Using PBEsol in Quantum ESPRESSO, we calculate the formation energy of 10 crystals of three elements one by one until one reaches −1.039 eV/atom within 0.040 eV/atom. Each candidate comes with a known mean atomic mass, listed below.

```
candidate  structure  mean atomic mass (u)
Ge5Sn2Pb3      I-4m2                 122.2
SrPt6B2       P6/mmm                 142.2
Nb2CN          Fd-3m                  53.0
TiNbO4        Pmn2_1                  34.1
Al4AsP3          R3m                  34.5
NiIrSi2           Pm                  76.8
LiAg5Pb2          Pm                 120.1
NiCu2Hg       P4/mmm                  96.6
CaCo2S4       spinel                  40.9
ZnCoO2          P3m1                  39.1
```

The choice follows a trend in earlier results for crystals of three elements: a higher mean atomic mass usually comes with a higher formation energy.

1. For NiIrSi2, the first candidate, we obtain a formation energy of −0.654 eV/atom.
2. The result exceeds the target. We therefore pick Nb2CN, whose mean atomic mass is lower at 53.0 u, and obtain −0.955 eV/atom.
3. A linear estimate from the last two results suggests a mean atomic mass of about 46.4 u. Among those left, CaCo2S4 is closest with 40.9 u. Its result is −0.770 eV/atom.
4. The result for CaCo2S4 moves away from the target, against the rule of thumb, so the mean atomic mass is not all that counts. The search goes on. Since the value lies above the target, we choose a lower mean atomic mass and calculate TiNbO4 (34.1 u), which gives −2.885 eV/atom.
5. From a linear estimate, the target lies at a mean atomic mass of about 40.0 u. Among the candidates left, ZnCoO2 is closest with 39.1 u, giving −1.029 eV/atom.

This crystal is the one the search looks for, so it ends here.